Target: a mean nearest-neighbour distance of 2.460 Å for Pt2Si3 (P6_3/mmc), with a tolerance of 0.001 Å. The setting to vary is the biaxial strain in the (0001) plane, and the calculations use PBE in the unnamed code. The settings available for the runs are -2.25, -1.5, -0.75 and 0 %, and no others.

We start at -0.75 % and get 2.468 Å. Our value is too high, and stretching a crystal usually moves its atoms apart. The search therefore moves to -1.5 %, where we get 2.460 Å. That is within the tolerance, and the search ends after two runs.